The aim was to find the biaxial strain in the (100) plane at which the volume per atom of AlGa2N3 (Cm) reached 11.68 Å³, within 0.03 Å³. Calculations with PBEsol in VASP were used. Runs were possible only at 0, +1.5, +3 and +4.5 %.

At 0 %, the first run gave 11.06 Å³. It is known that stretching a crystal usually gives it more volume. Because the current value was too low, +1.5 % was chosen next. It gave 11.27 Å³.

The last two results, joined by a straight line, pointed to about +4.4 %. The nearest setting was +4.5 %, which gave 11.69 Å³. That met the target of 11.68 Å³ within the tolerance, which closed the search.